At which thickness of a film with (110) faces does the mean nearest-neighbour distance of InN (zinc blende) come to 2.0967 Å, within 0.0040 Å? I answered this with calculations using PBE in SIESTA 5.4.2. Only 3.5, 7.1, 10.6 and 14.1 Å can be used as settings.

Starting at 14.1 Å, I obtain 2.1743 Å. First run: an extreme setting, and the value is too high. There is nothing further out in that direction, so the search moves the other way. 7.1 Å gives 2.1502 Å. The last step went in the right direction but not far enough, so I continued to 3.5 Å. It gives 2.0988 Å. That is close enough to the target of 2.0967 Å, and no further runs were needed.

The table below lists all runs described above, in the order in which I carried them out.

```
thickness (Å)  mean nearest-neighbour distance (Å)
14.1                                        2.1743
7.1                                         2.1502
3.5                                         2.0988
```